## Setting biaxial strain in the (001) plane so that Ga6PN5 (Cm) has the wanted mean nearest-neighbour distance

The aim is to find the biaxial strain in the (001) plane at which Ga6PN5 (Cm) has a mean nearest-neighbour distance of 1.992 Å, to within 0.001 Å. The runs use PBEsol in VASP 6.6.1. The settings available for the runs are 0, +1.5, +3 and +4.5 %, and no others.

Run one is at 0 %. It gives 1.982 Å. Because stretching a crystal usually moves its atoms apart and the current value is too low, the next setting to try is +1.5 %. This yields 1.992 Å. The value lies within the tolerance of the target, so no further runs are needed.